### Longitudinal speed of sound among crystals that contain niobium

The search looked for a longitudinal speed of sound of 6.34 km/s, within 0.10 km/s, among 12 crystals that contain niobium. Each candidate was calculated in turn in the unnamed plane-wave code at the r2SCAN level.

The following table lists the mean nearest-neighbour distance of every candidate, as obtained in earlier calculations.

| candidate | structure | mean nearest-neighbour distance (Å) |
|---|---|---|
| TaNbSb2 | Imm2 | 2.79 |
| Rb2KNb3O9 | P3m1 | 2.07 |
| Nb4Ru2CN | P-3m1 | 2.32 |
| NbPO5 | P4/nmm | 1.59 |
| TaNbMo2 | Heusler | 2.79 |
| TaNb2C3 | P-3m1 | 2.23 |
| NbO2 | I4_1/amd | 2.01 |
| Ta3NbC4 | I4/mmm | 2.23 |
| Ta4NbP5 | P-6m2 | 2.53 |
| Nb3Se4 | P6_3/m | 2.61 |
| Ta2NbCN2 | Amm2 | 2.10 |
| Zr2TiNbN4 | P-6m2 | 2.20 |

For crystals that contain niobium, earlier results indicated that the longitudinal speed of sound was mostly lower where the mean nearest-neighbour distance was larger. This rule guided the search.

1. First, TaNbMo2 was taken, giving a longitudinal speed of sound of 5.41 km/s.
2. Since the value fell short of the target, the next candidate was Ta4NbP5, with a smaller mean nearest-neighbour distance of 2.53 Å. Its result was 6.08 km/s.
3. From the last two results, a straight line gave a mean nearest-neighbour distance of about 2.43 Å for the target. Nb4Ru2CN, at 2.32 Å, was the nearest remaining crystal and gave 6.34 km/s.

This crystal matched the target of 6.34 km/s, and the search was ended after three runs.